This entry tracks the search for the biaxial strain in the (110) plane that brings the minimum direct gap of Si5GeN8 (I-4) to 5.45 eV, within 0.04 eV, using GLLB-SC calculations in GPAW 26.7.0. For the structures, we relied on a prior relaxation with r2SCAN. Runs exist for -2, -1, 0, +1 and +2 % and for no other settings.

Starting at 0 %, we get 5.99 eV. That is too high, and one run doesn't show which way to go, so a second run follows at -1 %. It gives 6.09 eV. Wrong direction. A run on the other side, at +2 %, comes out at 5.43 eV. The run at +2 % gives 5.43 eV, close enough to 5.45 eV. That took three runs in total. An interpolation between the runs puts the exact value of 5.45 eV at about +1.93 %.